This search looks among 15 crystals of four elements for one whose minimum direct gap is 1.7 eV within 0.1 eV, calculating candidates one by one with G0W0@PBEsol in VASP. The calculations start from structures that had already been relaxed with r2SCAN. The candidates and their known mean atomic mass are listed below.

\begin{tabular}{lrr}
\hline
candidate & structure & mean atomic mass (u) \\
\hline
ZrSi3Ge2N8 & Cc & 31 \\
Zn4Te2SeS & P3m1 & 78 \\
CdGe2SnO7 & C2 & 44 \\
HfSi3Ge2N8 & Cc & 37 \\
LaAl2BiO6 & P4/mmm & 50 \\
Al2GaInSb4 & Cm & 91 \\
Zr2HfTiO8 & Cmm2 & 45 \\
GaCdS2Cl & P2/m & 56 \\
InCdS2Cl & P2/m & 65 \\
YAgTeS & Pmm2 & 89 \\
BaSrTi2O6 & Cm & 42 \\
AlInCu2O4 & P2/m & 42 \\
AlInBP3 & Cm & 41 \\
AgSnBO4 & I-4 & 43 \\
Be2GaCuS4 & I-42m & 35 \\
\hline
\end{tabular}

The choice of candidates was guided by earlier results for crystals of four elements, in which a higher mean atomic mass mostly came with a smaller minimum direct gap.

The search starts with YAgTeS, for which the minimum direct gap is 1.3 eV. With the result too low, the search moves to Zn4Te2SeS, whose mean atomic mass of 78 u is lower, and obtains 1.2 eV. Against the rule of thumb, the step to Zn4Te2SeS moved the result away from the target. The mean atomic mass is therefore not all that matters, and we carry on. To raise the result, we choose a crystal with a lower mean atomic mass, InCdS2Cl at 65 u, which gives 1.5 eV. Following a linear estimate of about 56 u for the mean atomic mass, we choose GaCdS2Cl, the closest remaining candidate at 56 u, and obtain 1.7 eV. The search thus ends with this crystal as the one that was sought.